We look for the biaxial strain in the (0001) plane that brings the in-plane stress of Zr4TeSe6S (P3m1) to 0.535 GPa (tolerance 0.100 GPa), calculating with PBE+D3(BJ) in VASP 6.6.1. The available settings are -1, -0.5, +0.5 and +1 %, and no others.

At +1 %, the result is 1.128 GPa. We are too high at the moment. Since more stretching needs more tensile stress, +0.5 % is the sensible next step. It comes out at 0.581 GPa. This meets the target, and we stop.